**Matching a prescribed band gap within a set of crystals of two elements**

The question is which of 14 crystals of two elements has a band gap of 2.14 eV, within 0.20 eV. I calculate the band gap for one candidate at a time with G0W0@LDA in ABINIT. The crystal structures were relaxed beforehand with rev-vdW-DF2. I use the known mean atomic mass of each candidate, given in this table:

```
candidate          mean atomic mass (u)
BN (P6_3/mmc)                      12.4
PbO (Pmn2_1)                      111.6
GeO (Pmn2_1)                       44.3
PbS (rock salt)                   119.6
MoS2 (P6_3/mmc)                    53.4
HgS (P3_221)                      116.3
WSe2 (P6_3/mmc)                   113.9
ZrSe2 (CdI2 type)                  83.1
WS2 (P6_3/mmc)                     82.7
PbTe (rock salt)                  167.4
CdS (P3_221)                       72.2
GeTe (rock salt)                  100.1
BN (zinc blende)                   12.4
HfSe2 (CdI2 type)                 112.1
```

Among crystals of two elements, a higher mean atomic mass has mostly gone with a smaller band gap in earlier results. I let this guide my choice.

For the first candidate, WSe2, the result is 1.36 eV. Too low. The next candidate has a lower mean atomic mass: GeTe (100.1 u). The result is 0.40 eV. For GeTe, the value went the wrong way, contrary to the rule of thumb, so the mean atomic mass does not decide everything. I go on. Since the result falls short of the target, I choose MoS2, with a lower mean atomic mass of 53.4 u. It yields 1.32 eV. The last value is too low. I continue with GeO, whose mean atomic mass of 44.3 u is lower, and get 2.07 eV. This crystal is the one I was looking for, so the search ends here.